To find a formation energy of -2.545 eV/atom, within 0.100 eV/atom, among 9 crystals that contain gallium, we calculate the formation energy of single candidates in turn, with PBE in VASP.

For each candidate, the table lists the volume per atom from earlier calculations.

```
candidate            volume per atom (Å³)
BaGa4Ag3 (P4/mmm)                  22.859
AlGa3Ir4 (Im-3m)                   14.154
GaBSbP (I2_12_12_1)                19.339
YGaO3 (I4/mcm)                     11.278
Ga3AsP2 (C222_1)                   21.751
AlGaPN (Pmc2_1)                    15.409
Sr2TaGaO6 (C2/m)                   12.674
AlGa2N3 (I-4m2)                    11.383
Al4GaP5 (I-4m2)                    20.864
```

We let earlier results for crystals that contain gallium guide the choice. In those, a larger volume per atom mostly came with a higher formation energy.

Our first candidate, AlGa3Ir4, has a formation energy of -0.504 eV/atom.

Since we are above the target, we choose a crystal with a smaller volume per atom. YGaO3, at 11.278 Å³, gives -2.594 eV/atom.

This is the crystal we were looking for, and the search ends here after two runs.